### Share of Mg replaced by Zn required for a target band gap in Mg2SnO4 (Pbam)

For Mg2SnO4 (Pbam), the share of Mg replaced by Zn is varied until the band gap is within 0.08 eV of 2.77 eV. The runs use PBE in the unnamed code. The available settings are limited to 0, 25, 50, 75 and 100 %.

The first run, at 100 %, gives 1.16 eV. Starting from an extreme setting gave a value that is too low. That leaves settings on one side only, and the next run, with 75 %, gives 1.34 eV. The change was in the right direction but too small. A run further on, at 50 %, gives 1.59 eV. Moving further in the same direction to 25 % gives 2.29 eV. From a straight line through the two latest points, the target lies at about 8 %. At 0 %, the nearest setting, the result is 2.74 eV. This meets the target within the tolerance. The search ends after five runs.